The question here is which of 13 crystals that contain aluminium has a band gap of 0.786 eV, within 0.100 eV. The band gap is calculated with PBEsol in the unnamed code, one candidate at a time.

For all candidates the mean atomic mass is already known. It is listed here.

```
candidate,structure,mean atomic mass (u)
Al3Sb2P,P3m1,59.2
AlAu,P2_1/m,112.0
AlInSbN,Cm,69.4
TiAl3Ni2,P4/mmm,41.0
AlIn2BSb4,Cm,94.3
SrZrAl2O6,I-42m,32.9
Na2Al2SeS3,C2,34.4
AlAgSe2,P3m1,73.2
ZrAl,Cmcm,59.1
Al2Ga4SbP5,Pm,50.8
AlGa2BAs2N2,Pc,44.4
AlGaO3,R32,28.9
GaAlSb2,I-42d,85.1
```

Earlier results for crystals that contain aluminium show that those with a higher mean atomic mass mostly have a smaller band gap. This guides the choice of the next candidate. The search begins with AlAu, and the result is 0.000 eV. The value lies below the target. The next candidate, AlIn2BSb4, has a lower mean atomic mass of 94.3 u and yields 0.000 eV. Too low. Moving to a lower mean atomic mass, the search takes GaAlSb2, at 85.1 u, which returns 0.741 eV. This is the crystal we were looking for, and the search ends here.